Among 13 crystals of space group P6_3/mmc, the workflow searches for one with a density of 12.1 g/cm³ within 0.4 g/cm³. The density is obtained from revPBE calculations in VASP, one candidate at a time. The mean atomic mass of each candidate is already known and is listed below.

| candidate | mean atomic mass (u) |
|---|---|
| Pb | 207.2 |
| In | 114.8 |
| Na | 23.0 |
| Ag | 107.9 |
| Ru | 101.1 |
| Al | 27.0 |
| Co | 58.9 |
| B | 10.8 |
| Sc | 45.0 |
| Ti | 47.9 |
| Ni | 58.7 |
| Ir | 192.2 |
| Si | 28.1 |

The choice of candidates is guided by earlier results for crystals of space group P6_3/mmc: there, a higher mean atomic mass mostly comes with a higher density. For the first candidate, Ir, the calculation gives 21.7 g/cm³. Because the value is too high, the search turns to Ru, which has a lower mean atomic mass (101.1 u). The calculation gives 12.0 g/cm³. This value matches 12.1 g/cm³ within the tolerance, so this crystal is the one that was looked for.